## Target mean nearest-neighbour distance of MgCr4NiO8 (F-43m): scan in biaxial strain in the (111) plane

At which biaxial strain in the (111) plane does MgCr4NiO8 (F-43m) reach a mean nearest-neighbour distance of 1.992 Å, within 0.001 Å? This is determined by calculations with rigid-ion Morse in LAMMPS 22 Jul 2025. The permitted settings are 0, +1.2, +2.4 and +3.6 %. No other values can be requested.

The first run, at 0 %, gives 1.983 Å.

+1.2 % is chosen next. The value so far is too low, and stretching a crystal usually moves its atoms apart. The run with +1.2 % gives 1.993 Å.

That lies within the tolerance, so no further runs are made.